This page records a search among 14 crystals that contain lithium for a Young's modulus of 21.5 GPa (tolerance 5.0 GPa). Each candidate was calculated individually with PBEsol as implemented in VASP.

The following table lists the volume per atom of each candidate, taken from earlier calculations.

```
candidate   structure  volume per atom (Å³)
Na3LiF4         Pm-3m                11.513
NaLi2Rh3O6       C2/m                 9.843
LiMgPdSn        F-43m                16.597
BaLi4Se2I2     P4/mmm                29.040
LiAgPbN2        P-4m2                14.779
Li2GaInO4        P2/m                 9.897
Li4ClF3         Pm-3m                10.505
Li3NbS4         P-43m                27.146
LiBiSe2          R-3m                23.410
LiAsCl6           R-3                22.122
Li2MgZnAs2      P-4m2                18.203
Li3InCo2O6       C2/m                 8.914
Li2GaPt         F-43m                13.402
LiInCd2Se4      I-42m                27.062
```

Among crystals that contain lithium, a larger volume per atom has in earlier results mostly gone together with a lower Young's modulus, and the search makes use of this.

The first candidate is LiAgPbN2, whose Young's modulus comes out as 91.9 GPa.

To lower the result, a candidate with a larger volume per atom is needed. LiInCd2Se4, at 27.062 Å³, gives 37.9 GPa.

The value lies above the target. BaLi4Se2I2, whose volume per atom is larger at 29.040 Å³, is therefore calculated next and gives 25.3 GPa.

This crystal meets the target within the tolerance and is the one sought.